### Selecting from crystals that contain sulfur by effective electron mass

Using VASP with PW91, candidates from 16 crystals that contain sulfur are calculated one by one until one has an effective electron mass of 0.24 mₑ within 0.03 mₑ. Structures used here were relaxed beforehand with PBEsol.

Known values of the band gap, from earlier calculations, for each candidate:

```
candidate   structure  band gap (eV)
PbSO4          Pmn2_1          4.157
Pb8Te4SeS3       R-3m          0.458
Pb8Te4Se3S       R-3m          0.413
Zn2AlCuS4       I-42m          1.799
Pb3TeSeS         P3m1          0.388
LiAgP2S6           C2          1.212
Al2CS             R3m          0.875
Au8SO3          P-42m          0.456
GaAuS2           R-3m          0.647
Zn6Cd2SeS7       P3m1          1.398
Zn4SiS6            Cc          1.711
In2Au2S3O3         C2          0.432
Cd5Te4S           R3m          0.361
Cd10Te8SeS         Pm          0.405
LiGaS2          P-3m1          1.446
SrHf2PbS6        Amm2          1.009
```

Earlier results for crystals that contain sulfur show that those with a larger band gap mostly have a larger effective electron mass. This guides the choice.

First up: Al2CS, with an effective electron mass of 0.33 mₑ. Since the result exceeds the target, GaAuS2 follows, with a smaller band gap of 0.647 eV, and yields 0.25 mₑ. That matches the target of 0.24 mₑ, so this is the crystal the search was looking for. Total: two runs.